At which thickness of a film with (10-11) faces does the work function of Ag (P6_3/mmc) come to 4.43 eV, within 0.01 eV? We answer this with calculations using MS-PBEl in VASP. The crystal structures stem from an earlier relaxation with r2SCAN. Runs are possible only at 4.2, 6.6, 9 and 11.4 Å, and the search therefore stays within this set.

Starting at 11.4 Å, we find 4.23 eV. The value from the first run is too low. That run used an extreme setting, so the search moves to the one side left open and tries 9 Å. The result is 4.25 eV. Not far enough yet. The next run goes on to 6.6 Å and returns 4.31 eV. The value moves toward the target but falls short, so we go further, to 4.2 Å, and obtain 4.44 eV. That meets the tolerance, so no further run is needed.